An effective electron mass of 0.113 mₑ, within 0.010 mₑ, was sought among 13 crystals of space group Pmmm that contain bromine by calculating one candidate at a time with PBEsol in VASP 6.6.1. The candidates are listed below together with their band gap, as determined in earlier calculations.

```json
[
  {"candidate": "NaZnHBr2", "band gap (eV)": 1.5},
  {"candidate": "Cs2SnPbI4Br2", "band gap (eV)": 0.5},
  {"candidate": "Cs2Pb2Br3Cl3", "band gap (eV)": 1.5},
  {"candidate": "CsPbIBrCl", "band gap (eV)": 1.3},
  {"candidate": "Cs2CdPbBr3Cl3", "band gap (eV)": 0.9},
  {"candidate": "KMgHBr2", "band gap (eV)": 3.9},
  {"candidate": "Tl2SnPbIBr5", "band gap (eV)": 0.5},
  {"candidate": "Cs2IBr", "band gap (eV)": 3.7},
  {"candidate": "NaMgHBr2", "band gap (eV)": 3.5},
  {"candidate": "Rb2CaSnIBr5", "band gap (eV)": 1.0},
  {"candidate": "RbMgHBr2", "band gap (eV)": 3.9},
  {"candidate": "Cs2Pb2I2BrCl3", "band gap (eV)": 1.3},
  {"candidate": "Cs2SnPbIBr5", "band gap (eV)": 0.7}
]
```

For crystals of space group Pmmm that contain bromine, earlier results indicate that the effective electron mass is mostly larger where the band gap is larger. This was taken into account when the candidates were chosen.

First, NaZnHBr2 was calculated, yielding an effective electron mass of 0.694 mₑ. This result is too high, so a candidate with a smaller band gap was taken next: Tl2SnPbIBr5, with a band gap of 0.5 eV. It gave 0.116 mₑ. The result matches the target of 0.113 mₑ, and the search among the crystals was ended.